The target is a lattice parameter c of 5.8918 Å for NiPdPt2Si4 (Pm), within 0.0040 Å. The setting to vary is the pressure. Each run uses PET-MAD-S 1.6 in UPET. Only the following settings can be computed: 0, 2, 4 and 8 GPa.

At 0 GPa, the first run yields 5.9738 Å. The value so far is too high. We know that pressure usually shortens the lattice parameters. The next setting is therefore 4 GPa. It gives 5.9314 Å. A straight line through the last two runs reaches the target at about 7.7 GPa. The nearest available setting is 8 GPa. It gives 5.8944 Å. This is within the tolerance. The search ends.